PBE calculations in VASP are used to find the biaxial strain in the (100) plane at which Cd2SeS (C2/m) has an in-plane stress of 1.3 GPa, to within 0.1 GPa. The available settings are -1.5, -0.75, +0.75 and +1.5 %, and no runs can be made at other values.

At −1.5 % the calculation gives −1.5 GPa.

So far the result is too low. Because more stretching needs more tensile stress, the search moves to +0.75 %. The result there is 0.7 GPa.

On a straight line through the last two runs, the target falls at about +1.36 %. The run at +1.5 %, closest to that, gives 1.4 GPa.

That lies close enough to the target of 1.3 GPa, and the search stops here after three runs.